## Finding the thickness of a film with (11-20) faces at which GaInAs2 (R3m) reaches a given ionisation energy

The ionisation energy of GaInAs2 (R3m) should reach 4.990 eV, within 0.004 eV. The thickness of a film with (11-20) faces needed for this is found from PBEsol calculations in GPAW 26.7.0. Calculations are available only at the following settings: 4.2, 6.2, 8.3 and 10.4 Å.

The first run, at 10.4 Å, gives 4.924 eV.

A value that is too low at an extreme setting leaves one direction open. The search moves to 8.3 Å, which gives 4.988 eV. The value falls inside the tolerance around the target, 4.990 eV, and the search ends.